Adjustment of biaxial strain in the (100) plane for a prescribed volume per atom of AlInP2 (P-4m2)

At which biaxial strain in the (100) plane does the volume per atom of AlInP2 (P-4m2) reach 23.40 Å³, within 0.04 Å³? This is determined by calculations with PET-OMat-S in UPET. No settings other than 0, +0.8, +1.6 and +2.4 % were considered in the calculations.

The value obtained in the first run, at +0.8 %, is 23.68 Å³.

The next run used 0 %, which gave 23.43 Å³. This setting was chosen on the side indicated by physics, since stretching a crystal usually gives it more volume and the preceding value was too high. This value lies within the tolerance, so the search was concluded after two runs.